**What share of Si replaced by Al gives NiRuSi2 (Pmn2_1) the lattice parameter b we are after**

The question is simple: for which share of Si replaced by Al does the lattice parameter b of NiRuSi2 (Pmn2_1) come to 5.487 Å, within a margin of 0.007 Å? Calculations with r2SCAN in VASP 6.6.1 supply the answer. Only certain settings are open to the calculations here, namely 0, 6.25, 12.5 and 25 %.

A first calculation at 25 % comes out at 5.553 Å. The search began at an extreme setting, and the result came out too high. That leaves settings on one side only. Trying 12.5 % next gives 5.488 Å. The result is within the tolerance, so the search finishes after two runs.